To find which of 13 crystals that contain selenium has a density of 5.67 g/cm³ within 0.20 g/cm³, we run RPBE calculations in VASP 6.6.1, one candidate at a time.

We already know the mean atomic mass of each candidate, collected in the table below.

```
candidate     structure  mean atomic mass (u)
PtSe            WC type                 137.0
BeSe        zinc blende                  44.0
Li2Se      antifluorite                  31.0
PbSe          CsCl type                 143.1
CdSe        zinc blende                  95.7
Ga3Se        Cu3Au type                  72.0
PbSe          rock salt                 143.1
ZnSe        zinc blende                  72.2
CdSe          rock salt                  95.7
CdSe           wurtzite                  95.7
As2Se          I4_1/amd                  76.3
SnSe          rock salt                  98.8
CaSe          rock salt                  59.5
```

Among crystals that contain selenium, earlier results indicate that the mean atomic mass and the density tend to rise together. This is used to guide the choice. Starting with BeSe, the calculation gives 4.09 g/cm³. The last result is too low, which points to a crystal with a higher mean atomic mass. For Ga3Se, with 72.0 u, we get 5.33 g/cm³. A linear estimate through the two most recent results gives a mean atomic mass of about 79.7 u. Of the candidates still available, As2Se lies nearest at 76.3 u, and its result is 5.59 g/cm³. It therefore matches the target of 5.67 g/cm³, and the search is complete.